## Control of the biaxial strain in the (001) plane to set the maximum zone-centre phonon frequency without LO shift of Sc3InN (Pm-3m)

At which biaxial strain in the (001) plane does Sc3InN (Pm-3m) attain a maximum zone-centre phonon frequency without LO shift of 575.0 cm⁻¹ (tolerance 6.0 cm⁻¹)? This is addressed with PET-MAD-S 1.6 calculations performed in UPET. Calculations are available only at the following settings: -4.5, -3, -1.5 and 0 %.

At -1.5 %, the initial calculation yields 488.8 cm⁻¹. Since the value is too low and its dependence on the setting is unknown, a second point at -3 % is calculated: 528.1 cm⁻¹.

The linear estimate is -4.8 %. The nearest setting, -4.5 %, is calculated next and gives 571.8 cm⁻¹. This meets the target of 575.0 cm⁻¹ within tolerance, and the search stops.